I want the strain along [010] under uniaxial stress that brings the transverse strain of Zr6HfTiN8 (P2/m) to -0.764 %, within 0.080 %, and I find it through PBEsol calculations in VASP 6.6.1. Only the following settings can be used for a run: -3, -1.5, +1.5 and +3 %.

At +1.5 %, the first calculation yields -0.409 %.

So far the result has been too high. A crystal that is stretched in one direction usually shrinks across it, which is why I chose +3 % for the next run. The result was -0.816 %. With that, the target is met and no further runs are needed.